Reaching a target volume per atom in ZnSiO3 (R32) by varying the biaxial strain in the (0001) plane

This study searches for the biaxial strain in the (0001) plane that brings the volume per atom of ZnSiO3 (R32) to 9.174 Å³, to within 0.010 Å³, using SevenNet-l3i5 calculations in SevenNet 0.13.0. Only the settings -1.5, -1, -0.5 and 0 % were available for the runs.

The first run, at -0.5 %, gives 9.149 Å³. At this point the result is too low. It is known that stretching a crystal usually gives it more volume. This points the search toward 0 %, where the value is 9.217 Å³. Both neighbouring settings, -0.5 % and 0 %, miss the tolerance, although the target of 9.174 Å³ lies between their results. The search therefore reports -0.5 % as the closest, with 9.149 Å³. Interpolating linearly between the two results gives an estimate of about -0.32 %.